The question here is at which pressure the band gap of LuTaO4 (P-4m2) reaches 4.482 eV, within 0.003 eV. I answer it with calculations using HSE06@PBE in GPAW. These calculations start from structures relaxed earlier with PBE. For reference, the settings that can be run are 0, 5, 10, 15 and 20 GPa. Values in between cannot be computed directly.

First run: at 0 GPa, the value is 4.502 eV.

The value from the first run, taken at an end of the range, was too high. The settings left to try all lie on the same side of it. Of these, 10 GPa is next, with a result of 4.474 eV.

From the last two runs, a linear estimate gives 7.1 GPa. The closest setting available is 5 GPa, and it gives 4.482 eV.

This meets the target of 4.482 eV within the tolerance, which ends the search.